A target maximum zone-centre phonon frequency without LO shift among crystals of space group P2/m

We search 10 crystals of space group P2/m for one with a maximum zone-centre phonon frequency without LO shift of 653.12 cm⁻¹, within 20.00 cm⁻¹. One candidate at a time is calculated with PBE in VASP.

We already know the mean atomic mass of each candidate. These values are listed here.

\begin{tabular}{lr}
\hline
candidate & mean atomic mass (u) \\
\hline
LaScF6 & 37.2 \\
Mg7ZnO8 & 22.7 \\
Ta2VMn & 116.9 \\
ScInCu2O4 & 43.9 \\
YSc2InN4 & 43.7 \\
RuOsAs4 & 98.5 \\
ScAlCu2O4 & 32.9 \\
ZrW2Mo & 138.7 \\
AlInCu2O4 & 41.6 \\
InCu2BiO4 & 64.4 \\
\hline
\end{tabular}

For crystals of space group P2/m, earlier results give a useful rule: when the mean atomic mass is higher, the maximum zone-centre phonon frequency without LO shift is mostly lower. The choice below follows this rule.

First, RuOsAs4 is calculated. The result is a maximum zone-centre phonon frequency without LO shift of 302.51 cm⁻¹. The value is short of the target, so a crystal with a lower mean atomic mass comes next. For Mg7ZnO8, with 22.7 u, the result is 644.14 cm⁻¹. This result is within the tolerance, so this is the crystal being sought.